The task is to find the strain along [010] under uniaxial stress at which Si2GeN4 (Pm) has a uniaxial stress of −7.729 GPa, within 1.000 GPa. I use PBEsol in VASP 6.6.1 for the calculations. Runs are available at -3, -1.5, +1.5 and +3 % and at no other setting.

I begin with +3 %, which yields 12.437 GPa.

The value so far is too high. Since more stretching needs more tensile stress, I know which side to search on, and I try +1.5 % next. It gives 6.473 GPa.

By a straight line through the two most recent points, the target lies at about −2.1 %. At −1.5 %, the closest setting I can use, I get −7.034 GPa.

This is within the tolerance of the target, so I stop here after three runs.